Tuning the density of Al2O3 (R-3c) by adjusting the pressure

Our target is a density of 4.136 g/cm³ for Al2O3 (R-3c), within 0.009 g/cm³, and the setting to vary is the pressure. Each run is a PBEsol calculation in the unnamed plane-wave code. The calculations can only be run at a fixed set of settings, however: 0, 3, 6, 9 and 12 GPa.

At 0 GPa, the starting point, the result is 3.955 g/cm³. At this point the value is too low. It is well established that pressure raises the density, so 3 GPa is the sensible next step. It gives 4.003 g/cm³.

The linear estimate from the two latest runs is about 11.3 GPa. Running at 12 GPa, the nearest possible setting, gives 4.138 g/cm³. This falls within the tolerance of the target, and the search ends after three runs.

Below, the runs are listed one by one, in the same order as they were performed.

| pressure (GPa) | density (g/cm³) |
|---|---|
| 0 | 3.955 |
| 3 | 4.003 |
| 12 | 4.138 |